## A wanted mean nearest-neighbour distance among crystals of space group R-3m

Which of 12 crystals of space group R-3m has a mean nearest-neighbour distance of 2.8520 Å, within 0.0400 Å? Candidates are calculated one by one with PBEsol in Quantum ESPRESSO. For all candidates, the mean atomic mass is available beforehand:

| candidate | mean atomic mass (u) |
|---|---|
| ZrRuN2 | 55.1 |
| TiNbO4 | 34.1 |
| Mg2Ga3InO8 | 35.8 |
| NiCu2Pt | 95.2 |
| HgPtF6 | 63.7 |
| Mg3ZnSi2O8 | 23.0 |
| Al4C3 | 20.6 |
| Ru2N | 72.0 |
| AlCu | 45.3 |
| CdSnSe2 | 97.3 |
| Ag | 107.9 |
| Nb4CN3 | 53.2 |

Among crystals of space group R-3m, those with a higher mean atomic mass mostly have a larger mean nearest-neighbour distance, according to earlier results. The choice follows that.

First up: Al4C3. Result: 1.9652 Å. Below target, so NiCu2Pt is chosen for its higher mean atomic mass of 95.2 u. It yields 2.5004 Å. Too low. A crystal with a higher mean atomic mass comes next: Ag, at 107.9 u. It gives 2.8522 Å. This is the crystal that was looked for.